For PtRu (WC type), the pressure is varied until the lattice parameter c is 4.4138 Å within 0.0020 Å. All runs use PET-MAD-S 1.6 in UPET. The available settings are limited to 0, 2, 4, 6 and 8 GPa.

First run at 8 GPa: 4.3823 Å. The value so far is too low. Since pressure usually shortens the lattice parameters, the next run uses 4 GPa, which gives 4.3981 Å. A straight line through the last two runs reaches the target at about 0.0 GPa. The nearest available setting, 0 GPa, gives 4.4149 Å. That is close enough to the target, so the search stops here.